The aim is to find the pressure at which TiVSi2 (Cmmm) has a volume per atom of 12.921 Å³, to within 0.050 Å³. Runs are made with PBE in GPAW. Possible runs are restricted to the settings 0, 4, 8 and 12 GPa.

Run 1 is at 0 GPa. It gives 13.874 Å³. So far the result is too high. From physics we know that pressure lowers the volume per atom. Following that, the next run is at 4 GPa, which gives 13.513 Å³.

The linear estimate from the last two runs is about 10.6 GPa. The nearest setting that can be used is 12 GPa. It gives 12.916 Å³. That is close enough to the target 12.921 Å³, and the search ends after three runs.